Among 17 crystals of three elements, we look for one with a formation energy of -0.6045 eV/atom within 0.0500 eV/atom, calculating the formation energy with PBE in Quantum ESPRESSO 7.5 for one candidate at a time.

For each candidate, the mean nearest-neighbour distance is already known from earlier calculations:

| candidate | mean nearest-neighbour distance (Å) |
|---|---|
| MnAlNi6 (P4/mmm) | 2.518 |
| V2SiGe (Pmmm) | 2.509 |
| Al3CoCu (P3m1) | 2.432 |
| TaNb2N3 (P-6m2) | 2.232 |
| Si3Ge2Sn5 (R3m) | 2.558 |
| Ga3CoCu (P3m1) | 2.440 |
| NiPdSi2 (P2_1/m) | 2.351 |
| CoMoSi (Pnma) | 2.354 |
| GaIn5As6 (Pm) | 2.615 |
| Fe2NiO3 (I4/mmm) | 2.077 |
| Sc4SN3 (Pm-3m) | 2.353 |
| LiCoO2 (P6_3mc) | 1.968 |
| YZr3B8 (P6/mmm) | 2.072 |
| Nb2MoN3 (P-3m1) | 2.189 |
| LiBeP (P4/nmm) | 2.343 |
| ZrHfGe2 (P4/mmm) | 2.728 |
| FeRu2Si (Heusler) | 2.556 |

Among crystals of three elements, a larger mean nearest-neighbour distance mostly goes with a higher formation energy, according to earlier results. The search uses this to pick the next candidate.

We calculate Ga3CoCu first and obtain -0.2092 eV/atom. This is too high, so we turn to a crystal with a smaller mean nearest-neighbour distance: TaNb2N3, with 2.232 Å, which gives -1.1647 eV/atom. A straight line through the last two results crosses the target at a mean nearest-neighbour distance near 2.354 Å. We therefore calculate CoMoSi, whose mean nearest-neighbour distance of 2.354 Å is closest, and get -0.4663 eV/atom. A linear estimate from the last two results places the target near a mean nearest-neighbour distance of 2.330 Å. The nearest remaining candidate is LiBeP (2.343 Å), which yields -0.6033 eV/atom. This crystal meets the target of -0.6045 eV/atom, and the search stops.